A surface energy to order: choosing from films with (110) faces that contain selenium

Using PET-MAD-S 1.6 in UPET, I searched 13 films with (110) faces that contain selenium for a surface energy of 0.37 J/m², within 0.02 J/m², one calculation at a time. The table below lists the mean nearest-neighbour distance for every candidate, taken from earlier calculations.

| candidate | crystal structure | film | mean nearest-neighbour distance (Å) |
|---|---|---|---|
| PdSe2(110) | Pa-3 | 6.6 Å | 2.396 |
| CdSe(110) | zinc blende | 13.2 Å | 2.612 |
| SiSe2(110) | I-42d | 8.5 Å | 2.210 |
| GaAgSe2(110) | I-42d | 4.2 Å | 2.390 |
| Sn4PbSe5(110) | I4/mmm | 9.0 Å | 2.928 |
| Pb5Te4Se(110) | I4/mmm | 12.8 Å | 3.005 |
| Ta4SeS(110) | P4mm | 9.4 Å | 2.595 |
| ZnBeSe2(110) | I-42d | 3.9 Å | 2.205 |
| PdAsSe(110) | P2_13 | 8.6 Å | 2.421 |
| SnSeS(110) | Imma | 5.4 Å | 2.488 |
| GaCuSe2(110) | I-42d | 5.9 Å | 2.358 |
| HgSe(110) | zinc blende | 8.9 Å | 2.600 |
| Pb2TeSe(110) | P4mm | 12.7 Å | 2.907 |

To pick the next candidate, I leaned on a pattern seen in earlier results for films with (110) faces that contain selenium: where the mean nearest-neighbour distance is larger, the surface energy is mostly lower. The first candidate is Pb2TeSe(110), and its surface energy comes out as 0.15 J/m². Falling short of the target, I turned to a crystal with a smaller mean nearest-neighbour distance, CdSe(110) at 2.612 Å. It gives 0.36 J/m². With this, the search is over: this crystal is the one I was after.